The volume per atom of Si3GeSn2N8 (Pm) depends on the biaxial strain in the (010) plane. We look for the setting that gives 12.385 Å³, within 0.030 Å³. Each run uses PBE in VASP. We restrict the search to the settings we can compute, which are -3, -2, -1 and 0 %.

At −1 % the calculation gives 12.606 Å³.

Here stretching a crystal usually gives it more volume. Our result is too high, so −2 % is the sensible next step. It yields 12.399 Å³. This meets the target of 12.385 Å³. The search ends.